The aim is to find the pressure at which TiCrN2 (R-3m) has a change in volume per atom of -1.92 % (tolerance 0.07 %). Calculations were run with PBEsol in VASP. The available settings are limited to 1.5, 3, 4.5 and 6 GPa.

Run 1 is at 1.5 GPa and gives -0.50 %. The first run used a setting at one end of the available range, and its value was too high. Only settings on one side therefore remain, and the next is 4.5 GPa, which gives -1.48 %. The last two runs, joined by a straight line, point to about 5.8 GPa. Taking the nearest available setting, 6 GPa, gives -1.95 %. This is within the tolerance of the target, so the search ends here.